Which of the crystals that contain phosphorus meets a band gap target

Of 10 crystals that contain phosphorus, which reaches a band gap of 0.988 eV (tolerance 0.050 eV)? Each candidate is calculated in turn with PBE in Quantum ESPRESSO 7.5. Listed below, the mean atomic mass of every candidate, known beforehand.

| candidate | structure | mean atomic mass (u) |
|---|---|---|
| Al2Ga3InP6 | Pm | 46.98 |
| Al2Ga2P3N | C2 | 37.54 |
| Ga2AsP | P2/m | 61.34 |
| In2Au2SbAs2P | Pmm2 | 115.77 |
| MnCuP | P-62m | 49.82 |
| Ta2NbP3 | P-6 | 91.29 |
| Al4SbAs2P | Cm | 51.31 |
| GaInSbP | Pmm2 | 84.32 |
| Al3Ga2As2P3 | R3m | 46.32 |
| SrP2 | I4/mmm | 49.86 |

Earlier results for crystals that contain phosphorus show that a higher mean atomic mass mostly goes with a smaller band gap. This guides the choice of the next candidate.

For GaInSbP, calculated first, the result is 0.000 eV.

Since the value is below the target, Al3Ga2As2P3 follows, with its lower mean atomic mass of 46.32 u. It gives 1.196 eV.

Linear estimate from the last two results: mean atomic mass about 52.93 u. Closest remaining candidate Al4SbAs2P (51.31 u) gives 0.967 eV.

Search complete after three runs: Al4SbAs2P, with 0.967 eV.